Question: what strain along [001] under uniaxial stress gives SiO2 (I4_1/amd) a minimum direct gap of 6.87 eV, within 0.02 eV? Runs at several settings with LDA in FLEUR answer it. These values rest on structures relaxed earlier with PBEsol. The available settings are -2, -1, 0, +1 and +2 %. Runs at other values are not possible.

A first calculation at 0 % gives 6.76 eV. The value is below the target. With a single point the direction is not yet known, so we try +2 % next and get 6.55 eV. From the last two results, a straight line meets the target at roughly -1.0 %. The run at -1 %, the closest available, gives 6.86 eV. This is within the tolerance, so the search stops here.